## Finding a crystal with a target ionisation energy among films with (110) faces

Which of 12 films with (110) faces has an ionisation energy of 6.78 eV, within 0.20 eV? To answer this, we run HSE06@PBE calculations in GPAW, one candidate at a time. We first relax all structures with r2SCAN and then carry out the calculations on them. Each candidate's band gap is known from earlier calculations. The values are as follows.

| candidate | crystal structure | film | band gap (eV) |
|---|---|---|---|
| ZnTe(110) | zinc blende | 8.7 Å | 2.6 |
| ZnS(110) | zinc blende | 7.7 Å | 3.6 |
| GaAgSe2(110) | I-42d | 8.4 Å | 2.4 |
| Zn3SO2(110) | Cmc2_1 | 10.2 Å | 3.2 |
| TaAlO4(110) | I4_1md | 4.6 Å | 5.7 |
| Rb2SiF6(110) | Fm-3m | 5.9 Å | 8.6 |
| AlSb(110) | zinc blende | 10.9 Å | 1.2 |
| SrS(110) | rock salt | 4.2 Å | 3.5 |
| AgInTe2(110) | I-42d | 9.1 Å | 1.8 |
| MgGeP2(110) | I-42d | 4.1 Å | 2.1 |
| LiF(110) | rock salt | 10.1 Å | 8.0 |
| ZrSiO4(110) | I4_1/amd | 9.4 Å | 6.3 |

Earlier results show a trend for films with (110) faces. When their band gap is larger, their ionisation energy is mostly higher as well, so I let this guide the choice.

We begin the search with LiF(110). Its ionisation energy comes out as 8.95 eV. This is above the target, so we pick a crystal with a smaller band gap next: ZnS(110), with a band gap of 3.6 eV. It gives 6.90 eV. The result for ZnS(110), 6.90 eV, meets the target, and we stop after two runs.